The target is a density of 6.176 g/cm³ for Si3SnO8 (C2/m), within 0.070 g/cm³. The setting to vary is the share of Si replaced by Ge. Each run uses PBEsol in VASP. The available settings are 0, 33.3, 66.7 and 100 %, and no others.

The first run is at 33.3 %. It gives 5.628 g/cm³.

This is below the target. With only one run, the direction is unclear. So we also run at 0 %. The result is 5.177 g/cm³.

Draw a straight line through the last two results. It meets the target near 74 %. So the next run is at 66.7 %, which gives 6.015 g/cm³.

The last step went the right way, but not far enough. The next run is at 100 %, further on. It gives 6.374 g/cm³.

The results for 66.7 % and 100 % bracket 6.176 g/cm³. Both miss the tolerance. We report 66.7 % as the closest, with 6.015 g/cm³. A straight line through the two results gives about 82 % for the target.

The table gives every run from above, in the order of calculation.

<table>
<tr><th>share replaced (%)</th><th>density (g/cm³)</th></tr>
<tr><td>33.3</td><td>5.628</td></tr>
<tr><td>0</td><td>5.177</td></tr>
<tr><td>66.7</td><td>6.015</td></tr>
<tr><td>100</td><td>6.374</td></tr>
</table>